**Finding the biaxial strain in the (110) plane that gives BP (zinc blende) a chosen strain normal to the plane**

The target is a strain normal to the plane of -0.39 % for BP (zinc blende), with a tolerance of 0.09 %. Runs with GFN1-xTB in tblite are made at different values of the biaxial strain in the (110) plane until it is met. Runs can be carried out at -2.4, -1.2, +1.2 and +2.4 %, and at no other setting.

The initial run is made at -2.4 % and gives 1.02 %. So far the value is too high. The relevant fact is that a crystal that is stretched in a plane usually gets thinner across it. Accordingly, -1.2 % is tried next. Its result is 0.47 %. A straight line through the last two runs reaches the target at about +0.7 %. The nearest available setting is +1.2 %, which gives -0.42 %. With this value the target is reached within the tolerance. The search is complete.

The complete sequence of runs is given in the table that follows.

| strain (%) | normal strain (%) |
|---|---|
| -2.4 | 1.02 |
| -1.2 | 0.47 |
| 1.2 | -0.42 |